Screening crystals of three elements for a given value of band gap

One candidate at a time, PBE0@PBE calculations in GPAW give the band gap of 11 crystals of three elements, with the aim of reaching 4.033 eV within 0.100 eV. Before these calculations, the structures were relaxed with PBEsol.

The candidates are listed below together with their known mean atomic masses.

| candidate | structure | mean atomic mass (u) |
|---|---|---|
| Rb2GeSe3 | C2/m | 80.1 |
| Si5SnC6 | P31m | 27.6 |
| Pb3SeS2 | I4/mmm | 127.4 |
| WMoO6 | P4/n | 47.0 |
| HfSnO4 | P-4m2 | 60.2 |
| Y3GaO6 | Cmc2_1 | 43.2 |
| ZrSiO4 | I4_1/a | 30.6 |
| PdSeO4 | C2/c | 41.6 |
| Al2AsP | P3m1 | 40.0 |
| BPO4 | C2 | 17.6 |
| MgCdS2 | P-4m2 | 50.2 |

Since earlier results for crystals of three elements show that those with a higher mean atomic mass mostly have a smaller band gap, the mean atomic mass of each candidate offered a guide to where its band gap would lie.

The search starts with Y3GaO6, which gives a band gap of 6.261 eV. This is too high, so a crystal with a higher mean atomic mass is next: Rb2GeSe3, whose mean atomic mass is 80.1 u. It gives 3.131 eV. According to a straight line through the last two results, a mean atomic mass of about 69.5 u should meet the target. The closest of the remaining crystals is HfSnO4, with 60.2 u, which gives 4.089 eV. This crystal is the one that was looked for, and the search ends after three runs.